Which of 10 crystals that contain vanadium has a volume per atom of 16.224 Å³, within 0.400 Å³? I calculate the volume per atom with PBEsol in SIESTA, one candidate at a time.

The mean atomic mass is known for all candidates. The table below shows it.

```
candidate,mean atomic mass (u)
Ta2Nb2VMoN6 (P-6),64.9
V2PC (P6_3/mmc),36.2
VAlSe2O2 (Cmmm),44.6
VBO3 (R-3c),21.9
VSnPbC (P3m1),97.2
LiVCu2S4 (P-42m),39.2
V3B2C (Amm2),31.1
NbVC2 (R-3m),42.0
TaVF (Cm),83.6
YNb2V4Sn6 (C222),91.6
```

In earlier results for crystals that contain vanadium, the mean atomic mass and the volume per atom mostly rise together: a higher mean atomic mass usually means a larger volume per atom. I let this guide the search.

1. The first candidate is TaVF, and its volume per atom comes out as 13.347 Å³.
2. Too low. The next candidate should have a higher mean atomic mass, so I pick VSnPbC (97.2 u), which gives 20.636 Å³.
3. By a straight line through the two latest results, the target should lie at a mean atomic mass near 89.0 u. The remaining crystal closest to this is YNb2V4Sn6 (91.6 u). Its result is 19.215 Å³.

After three runs, I have not found the crystal I am looking for. The results so far and the rule that guided the search put its mean atomic mass between 83.6 u and 91.6 u, but none of the candidates I have not yet tried falls in that range. The closest result was for TaVF, at 13.347 Å³.